Progress report: biaxial strain in the (001) plane and the density of states near the Fermi level of Zr2Rh (I4/mcm)

This part concerns Zr2Rh (I4/mcm). Using PBEsol calculations in CP2K, I search for the biaxial strain in the (001) plane at which its density of states near the Fermi level is 1.270 states/eV per atom, give or take 0.007 states/eV per atom. Before these calculations, the structures had been relaxed with r2SCAN. I can only run calculations at the following settings: -2.25, -1.5, -0.75 and 0 %.

At 0 % I get 1.324 states/eV per atom. Since the first value, taken at one end of the available settings, was too high, the remaining candidates all lie on a single side. Next comes -1.5 %, and it gives 1.225 states/eV per atom.

On a linear estimate through the last two runs, the target lies at about -0.82 %. I used -0.75 %, the nearest available, and obtained 1.270 states/eV per atom. Since this is within the tolerance, no further runs were needed.